## Identifying a crystal of suitable mean nearest-neighbour distance among crystals of the WC type

Which of 8 crystals of the WC type has a mean nearest-neighbour distance of 2.4110 Å, within 0.0300 Å? The mean nearest-neighbour distance is calculated with r2SCAN in GPAW 26.7.0 for one candidate at a time.

Each candidate's mean atomic mass is known in advance and appears in the following table.

```
candidate  mean atomic mass (u)
YTe                         108
FeCo                         57
HfTe                        153
AuPt                        196
PtRu                        148
LuY                         132
SiC                          20
MnFe                         55
```

Earlier results for crystals of the WC type show that those with a higher mean atomic mass mostly have a larger mean nearest-neighbour distance. This guides the choice of candidates. The search starts with SiC, whose mean nearest-neighbour distance comes out as 2.0867 Å. Because the result is too low, FeCo is calculated next. Its mean atomic mass of 57 u is higher, and it yields 2.4009 Å. The crystal therefore meets the requirement, and no further candidate is examined.